Exercise: which of 10 crystals that contain cadmium has an effective hole mass of 0.28 mₑ, within 0.03 mₑ? The effective hole mass is calculated with PBEsol in VASP, one candidate at a time. Start from minimum direct gap, known for each candidate from earlier calculations.

```
candidate,structure,minimum direct gap (eV)
Cd5HgTe6,Cm,0.37
MgCd4Se5,I-4m2,0.81
HfCd4SiO8,P2/m,1.23
ZnAl3GaCdO8,R3m,2.82
Cd4TeS3,P-43m,0.63
CdCu2SiSe4,I-42m,0.35
BeCd3TeSe3,P3m1,0.79
Zn3Cd3Te5Se,Cm,0.31
Zn3CdHg2S6,Cm,0.71
Zn3Cd5Se7S,R3m,0.53
```

Earlier results for crystals that contain cadmium show that a larger minimum direct gap mostly goes with a larger effective hole mass. This guides the choice.

The first candidate is Cd5HgTe6, with an effective hole mass of 0.09 mₑ. This is too low, so a crystal with a larger minimum direct gap comes next: Zn3Cd5Se7S, with a minimum direct gap of 0.53 eV. It gives 0.22 mₑ. A straight line through the last two results puts the target at a minimum direct gap of about 0.60 eV. Of the crystals left, Cd4TeS3 comes nearest (0.63 eV), and it gives 0.20 mₑ. Against the rule of thumb, Cd4TeS3 lands further from the target. Clearly minimum direct gap alone does not decide, and we continue. To bring the value up, we choose a larger minimum direct gap. Zn3CdHg2S6 has 0.71 eV and gives 0.27 mₑ. The search ends here: this crystal is the one sought, after four runs.